# A search of crystals that contain gallium for a given minimum optical phonon frequency

Which of 11 crystals that contain gallium has a minimum optical phonon frequency of 44 cm⁻¹, within 3 cm⁻¹? The minimum optical phonon frequency is calculated with PBEsol in VASP, one candidate at a time. For each candidate, the bulk modulus is known from earlier calculations. The table shows these values.

```
candidate,structure,bulk modulus (GPa)
GaIn3N4,P-43m,145.57
GaAl3As4,P-4m2,71.60
Ga3InSbAs3,Amm2,58.80
ScGaAg2S4,I-42m,69.80
Ga3CuP2Se2,P-4m2,77.58
Ga2PdPt,P4/mmm,173.43
GaCuS2,I-42d,87.59
MgZrGaRu,F-43m,131.56
AlGa2InSb4,R3m,49.24
Ga2In3P5,Imm2,72.81
AlGaIn2Sb4,Amm2,46.34
```

The choice is guided by earlier results. For crystals that contain gallium, a higher bulk modulus mostly means a higher minimum optical phonon frequency.

Ga3CuP2Se2 is calculated first and gives 54 cm⁻¹.

This is too high. The next candidate should have a lower bulk modulus. Ga3InSbAs3, at 58.80 GPa, gives 43 cm⁻¹.

This is within the tolerance. The search is complete.